The aim is a crystal with a minimum direct gap of 0.34 eV, within 0.05 eV, chosen from 16 crystals of space group I-4m2. Candidates are calculated one by one with LDA in CP2K. For each candidate the volume per atom is already available from earlier calculations. I list them here.

| candidate | volume per atom (Å³) |
|---|---|
| Zn5TeSe2S2 | 21.54 |
| Si5Ge | 19.89 |
| AlIn2Sb3 | 31.83 |
| Ti2CO2 | 11.88 |
| AlB2As3 | 15.99 |
| MgZn2O3 | 11.59 |
| VGaSi2O8 | 9.17 |
| Mg2Zn3O5 | 11.60 |
| AlGa2SbP2 | 22.27 |
| AlIn2N3 | 13.39 |
| Al2BAs2P | 18.38 |
| AlIn2P3 | 23.12 |
| GaIn2AsP2 | 23.92 |
| Sc3Ti2N3O4 | 10.84 |
| Al2TlP3 | 21.94 |
| AlIn2As3 | 25.71 |

Earlier results for crystals of space group I-4m2 show that those with a larger volume per atom mostly have a smaller minimum direct gap. I use this to guide my choice.

1. The first candidate is AlB2As3. It gives 0.63 eV.
2. That is too high, so I turn to a crystal with a larger volume per atom: Si5Ge, at 19.89 Å³. It gives 0.56 eV.
3. Since the value lies above the target, I choose a crystal with a larger volume per atom. This is AlIn2P3 (23.12 Å³), which gives 1.24 eV.
4. The rule of thumb does not hold for AlIn2P3, whose result moved away from the target. Evidently the volume per atom is not everything. The search goes on. Since the value lies above the target, I choose a crystal with a larger volume per atom. This is AlIn2Sb3 (31.83 Å³), which gives 0.28 eV.
5. The value falls short, so I look for a smaller volume per atom and pick AlIn2As3, at 25.71 Å³. Its result is 0.28 eV.
6. Too low, then. I move to GaIn2AsP2, whose volume per atom is smaller at 23.92 Å³, and get 0.33 eV.

That is within the tolerance, so this is the crystal I was looking for.